Calculations with HSE06+D3(BJ) in VASP are made, candidate by candidate, to find which of 9 films that contain antimony reaches an ionisation energy of 5.33 eV within 0.03 eV. Structural relaxation had been carried out separately, with r2SCAN, prior to these calculations. The table below lists the band gap of each candidate, taken from earlier calculations.

```
candidate          crystal structure    film  band gap (eV)
Ga2InSbAs2(11-20)               P3m1   4.3 Å            2.1
GaIn2SbAs2(010)                 Imm2  12.9 Å            1.1
Al2InSb2As(010)                   Cm   4.4 Å            2.1
In3Sb2As(100)                  I-4m2   4.5 Å            1.5
In2SbP(11-20)                   P3m1   4.4 Å            2.3
AlIn2SbAs2(100)                 Imm2   6.5 Å            0.9
Ga3Sb2As(010)                   Imm2  19.0 Å            1.0
GaIn2Sb2As(010)                 Imm2   6.6 Å            0.6
Ga4Sb3As(010)                     Cm   4.3 Å            1.7
```

Among films that contain antimony, a larger band gap has mostly gone with a higher ionisation energy in earlier results. The choice of candidate is guided by this.

The ionisation energy of Ga2InSbAs2(11-20), taken first, comes out as 5.52 eV. As the last value lies above the target, In3Sb2As(100), with a smaller band gap of 1.5 eV, follows. It yields 5.19 eV. From a straight line through the two most recent points, a band gap of about 1.8 eV is expected to meet the target. Among those left, Ga4Sb3As(010) (1.7 eV) is nearest, and its result is 5.33 eV. This crystal is therefore the one sought, and the search ends after three runs.